What share of Ta replaced by Nb brings Ta3AlCo8 (C2/m) to the wanted density

We look for the share of Ta replaced by Nb that brings the density of Ta3AlCo8 (C2/m) to 9.99 g/cm³, allowing a deviation of 0.20 g/cm³. Each run uses PBEsol in SIESTA. Calculations can only be carried out at the following settings: 0, 33.3, 66.7 and 100 %.

We start at 33.3 %. The result is 11.05 g/cm³.

The first result exceeds the target. A second point is needed to see the direction, so we calculate at 66.7 % and get 10.02 g/cm³. Since this value lies within the tolerance, no further run is needed.